For BiTeCl (P6_3mc), the biaxial strain in the (0001) plane is changed until the band gap is 1.186 eV, within 0.010 eV. All runs are done with PBE+D3(BJ) in VASP 6.6.1. Only the values -0.8, 0, +0.8 and +1.6 % can be sampled in the calculations.

A first run at −0.8 % yields 1.266 eV. Run one used the outermost setting, and the value came out too high. The remaining settings are all on one side. The search moved to +0.8 %. This run gave 1.133 eV. The last two runs, joined by a straight line, point to about +0.16 %. At 0 %, the nearest available setting, the result is 1.192 eV. At 0 %, the value is 1.192 eV. This meets the target of 1.186 eV. The search took three runs.